Question: which of 9 crystals that contain calcium has a band gap of 5.91 eV, within 0.20 eV? Band gap was calculated one candidate at a time with G0W0@PBEsol in VASP. Before these calculations, all crystal structures were relaxed with PBEsol. For guidance, the known mean atomic mass of every candidate is listed below.

| candidate | mean atomic mass (u) |
|---|---|
| Na3CaYSe4 (P-43m) | 57.1 |
| CaO (rock salt) | 28.0 |
| CaF2 (fluorite) | 26.0 |
| CaSnB2O6 (R-3) | 27.6 |
| Na2CaOF2 (P4/mmm) | 23.3 |
| Ca2PCl (P3m1) | 36.6 |
| CaMg2Sb2 (P-3m1) | 66.4 |
| CaHfAl2O6 (Imm2) | 36.9 |
| CaSO4 (F-43m) | 22.7 |

Previous results for crystals that contain calcium say that a higher mean atomic mass mostly means a smaller band gap, at least within this group. The search relies on that.

1. The calculated band gap of Ca2PCl, the first candidate, is 2.89 eV.
2. Below target, so the next candidate has a lower mean atomic mass: CaSO4 at 22.7 u. It gives 8.13 eV.
3. From a straight-line estimate the target should lie at a mean atomic mass of about 28.6 u. Next is CaO (28.0 u), giving 6.01 eV.

This crystal meets the target within the tolerance. Total: three runs.